The target is a formation energy of -0.7402 eV/atom, within 0.0400 eV/atom. The candidates are 10 crystals of space group Pmn2_1. Each run uses SevenNet-l3i5 in SevenNet on one candidate.

For each candidate, the mean nearest-neighbour distance is already known from previous calculations. The table collects these values.

| candidate | mean nearest-neighbour distance (Å) |
|---|---|
| Pt2SiGe | 2.51 |
| GaAlAs2 | 2.48 |
| CoPtB2 | 1.95 |
| MnCo2MoP2 | 2.27 |
| CdSO4 | 1.62 |
| GaAlSb2 | 2.68 |
| LaTaO4 | 1.98 |
| Pd2SiGe | 2.51 |
| GaAlP2 | 2.37 |
| GaAlN2 | 1.92 |

Within crystals of space group Pmn2_1, the formation energy is mostly higher where the mean nearest-neighbour distance is larger. This rule from earlier results directs the search. GaAlAs2 is calculated first. It gives -0.4274 eV/atom. The result is too high. So the search turns to a smaller mean nearest-neighbour distance. The choice is GaAlP2, at 2.37 Å. Its result is -0.5359 eV/atom. The straight line through the last two results points to a mean nearest-neighbour distance of about 2.16 Å. The next candidate is MnCo2MoP2, at 2.27 Å. Its value is -0.6521 eV/atom. The target is lower than this. A smaller mean nearest-neighbour distance is needed. LaTaO4, with 1.98 Å, yields -3.0941 eV/atom. The mean nearest-neighbour distance of the wanted crystal is expected between 1.98 Å and 2.27 Å. This follows from the results so far and the rule used in the search. No untried candidate falls between these values. The search closes after four runs. The nearest result is that of MnCo2MoP2, at -0.6521 eV/atom.